**A crystal with the wanted volume per atom among crystals that contain molybdenum**

Goal: find which of 11 crystals that contain molybdenum has a volume per atom of 12.8 Å³, within 0.2 Å³. We calculate the volume per atom one candidate at a time with MACE-MPA-0 in MACE 0.3.16. Each candidate comes with a known mean atomic mass, as follows:

\begin{tabular}{lrr}
\hline
candidate & structure & mean atomic mass (u) \\
\hline
CoCu2Mo & P4mm & 70 \\
WMo3 & P2/m & 118 \\
VCrMo2N4 & P-6m2 & 44 \\
CoMoP2 & P-3m1 & 54 \\
CoMoSi4 & P4/mmm & 45 \\
TiMo3N4 & P-3m1 & 49 \\
Ga2Fe3Mo3 & R-3m & 74 \\
W2MoSi6 & I4/mmm & 70 \\
Zr2MoN3 & I4/mmm & 53 \\
Nb4MoC2N3 & P-6m2 & 53 \\
TaMo2 & Cmcm & 124 \\
\hline
\end{tabular}

The choice follows a trend from earlier results: in crystals that contain molybdenum, the mean atomic mass and volume per atom mostly rise together, so a higher mean atomic mass points to a larger volume per atom. Starting candidate W2MoSi6. Result: 13.5 Å³. Too high. We pick CoMoP2 with a lower mean atomic mass of 54 u and obtain 12.9 Å³. That settles it. This crystal is the one sought, found after two runs.